# Ti3VC2N2 (R-3m): finding the strain along [0001] under uniaxial stress that gives a chosen uniaxial stress

Which strain along [0001] under uniaxial stress brings the uniaxial stress of Ti3VC2N2 (R-3m) to 5.46 GPa, within 0.60 GPa? Calculations with PET-OMAD-S, carried out in UPET, settle this. Runs are possible at -1.6, -0.8, +0.8 and +1.6 % and at no other setting.

The search starts at +0.8 %, where the value is 2.87 GPa. At this stage the value is too low. Because more stretching needs more tensile stress, the search moves to +1.6 %. The result is 5.67 GPa. The tolerance is satisfied. The search therefore ends. By interpolation, a value of precisely 5.46 GPa corresponds to about +1.540 %.